Among 10 films that contain zinc, we seek one with an ionisation energy of 6.380 eV, allowing a deviation of 0.040 eV. Each candidate is calculated separately with HSE06@PBE, using GPAW. The geometries come from an earlier relaxation with PBE and were kept as they were for the present calculations.

Earlier calculations supply the band gap of the candidates, and the table below gathers these values.

| candidate | crystal structure | film | band gap (eV) |
|---|---|---|---|
| ZnS2(001) | Pa-3 | 9.0 Å | 2.4 |
| MgZnSeS(11-20) | P3m1 | 8.1 Å | 3.6 |
| ZnSiN2(11-20) | P3m1 | 6.2 Å | 2.6 |
| ZnS(10-10) | P6_3mc | 7.8 Å | 2.0 |
| ZnCdHgS3(11-20) | P3m1 | 8.2 Å | 2.3 |
| ZnCd2Te3(11-20) | P3m1 | 6.8 Å | 2.2 |
| ZnSe(10-10) | wurtzite | 3.5 Å | 3.2 |
| CdZnS2(11-20) | P3m1 | 6.0 Å | 3.2 |
| ZnGeP2(110) | I-42d | 7.8 Å | 1.4 |
| Ca2Zn2SeS3(11-20) | P3m1 | 4.2 Å | 3.7 |

In earlier results for films that contain zinc, a higher ionisation energy mostly appears together with a larger band gap, and the search used this relation to decide which candidates to calculate. For MgZnSeS(11-20), the first crystal tried, the result is 6.878 eV. The result is too high. A crystal with a smaller band gap is chosen next, namely ZnSiN2(11-20), with 2.6 eV, and the calculation gives 6.398 eV. This crystal is the one that was looked for, and the search stopped here.